The aim was to find, among 16 crystals that contain tungsten, a crystal whose density equals 14.263 g/cm³ to within 0.400 g/cm³. Each candidate was calculated in turn using r2SCAN in the unnamed code.

The following table gives the known mean atomic mass of each candidate.

```
candidate	structure	mean atomic mass (u)
AlW2	Fmmm	132
IrWO4	P2_1/c	73
TiWGe	I4mm	101
CrWN2	P-3m1	66
VWN2	Imm2	66
WSiGe	Cm	95
HfVW2Si4	Pm	89
W2Mo3	Fmmm	131
TaWMoP3	P-6m2	92
WSnO5	Pmc2_1	55
TiV2WO10	Pmn2_1	35
TiW2N3	I4/mmm	76
KNbWO6	Imma	46
NbW3	P4/mmm	161
Ti2Al5W	P4/mmm	52
W2MoN3	P-6m2	84
```

For crystals that contain tungsten, previous calculations indicate that those with a higher mean atomic mass mostly also have a higher density, and the next candidate was chosen on this basis.

For the first candidate, IrWO4, the calculation gave 11.026 g/cm³. To raise the value, a candidate with a higher mean atomic mass was selected. TiWGe, with 101 u, gave 10.903 g/cm³. The result for TiWGe moved away from the target, contrary to the rule of thumb, which indicates that the mean atomic mass is not the only factor. The search was nevertheless continued. Since the value was too low, W2Mo3 was calculated next, its mean atomic mass of 131 u being higher. The result was 13.815 g/cm³. Linear estimation from the two most recent results points to a mean atomic mass of about 136 u. Among the remaining crystals, AlW2, with 132 u, is closest and gave 14.098 g/cm³. As the value lies within the tolerance, this is the crystal sought, found after four runs.